So for GaSe (P-6m2), we're looking for the biaxial strain in the (0001) plane where the band gap comes out at 1.666 eV, within 0.010 eV. The runs are r2SCAN+D3(BJ), done in GPAW. The choices are -2.25, -1.5, -0.75 and 0 %. Those are the only settings we can run.

The first run is at 0 %, and it gives 1.452 eV. The first run used the extreme setting. Its value came out too low. That leaves one direction. We try −0.75 % and get 1.590 eV. Put a straight line through those two points. The target sits at roughly −1.16 %. We run −1.5 %, the nearest setting, and get 1.666 eV. That is inside the tolerance. We end the search after three runs.